This section searches for the biaxial strain in the (0001) plane that brings the mean nearest-neighbour distance of Ga2In2TeSe3 (P3m1) to 2.617 Å, within 0.001 Å. All runs use PBE+D3(BJ) in VASP. For this question, the available settings are 0, +0.5, +1 and +1.5 %, and we cannot compute any values in between.

The first run, at +1 %, gives 2.613 Å. The current value is too low, and stretching a crystal usually moves its atoms apart. The next setting is therefore +1.5 %. It returns 2.617 Å. The search stops here, with two runs in total, because this value matches 2.617 Å closely enough.